### Pressure required for a given volume per atom of Ti (fcc)

Question: at which pressure does the volume per atom of Ti (fcc) reach 15.3 Å³, within 0.1 Å³? Calculations with PBEsol in the unnamed code are used to answer it. Runs are possible only at the following settings: 0, 4, 8 and 12 GPa.

A first calculation at 8 GPa gives 15.7 Å³.

So far the result is too high. It is known that pressure lowers the volume per atom. The next setting is therefore 12 GPa, and it yields 15.3 Å³. The result matches 15.3 Å³ within the tolerance. The search ends here.